**Picking one of the crystals that contain arsenic by its effective electron mass**

Goal: find, among 11 crystals that contain arsenic, one with an effective electron mass of 0.570 mₑ (±0.030 mₑ). Each candidate is calculated in turn with PBE in CP2K.

Here are the candidates with their band gap, taken from earlier calculations:

<table>
<tr><th>candidate</th><th>structure</th><th>band gap (eV)</th></tr>
<tr><td>ScGaAsN</td><td>P3m1</td><td>0.568</td></tr>
<tr><td>TlAg2AsO4</td><td>I-42m</td><td>1.589</td></tr>
<tr><td>PbAs2S4</td><td>Pnma</td><td>0.759</td></tr>
<tr><td>Ga5As3P2</td><td>R3m</td><td>0.471</td></tr>
<tr><td>AlGaInAs3</td><td>Cc</td><td>0.329</td></tr>
<tr><td>Al4BiAs3O12</td><td>R3m</td><td>3.340</td></tr>
<tr><td>Hf2As2S</td><td>P-3m1</td><td>0.297</td></tr>
<tr><td>Lu2VAsO8</td><td>I-4m2</td><td>3.362</td></tr>
<tr><td>Ga3AlAs4</td><td>P3m1</td><td>0.327</td></tr>
<tr><td>Al6Ga2As7P</td><td>Cm</td><td>1.437</td></tr>
<tr><td>Al2GaSbAs2</td><td>Cm</td><td>0.666</td></tr>
</table>

The choice uses a trend from earlier results for crystals that contain arsenic: where the band gap is larger, the effective electron mass is mostly larger too. The first candidate is Hf2As2S, with an effective electron mass of 0.327 mₑ. Fell short. Next, PbAs2S4, whose band gap is larger at 0.759 eV, gives 0.265 mₑ. The result of PbAs2S4 moved away from the target, so the band gap is only part of the picture. As the value fell short of the target, Al6Ga2As7P, whose band gap is larger at 1.437 eV, was calculated next and gave 0.102 mₑ. That went against the rule of thumb: Al6Ga2As7P is further from the target, so more than the band gap matters. As the value fell short of the target, TlAg2AsO4, whose band gap is larger at 1.589 eV, was calculated next and gave 0.572 mₑ. This crystal fits, so the search stops.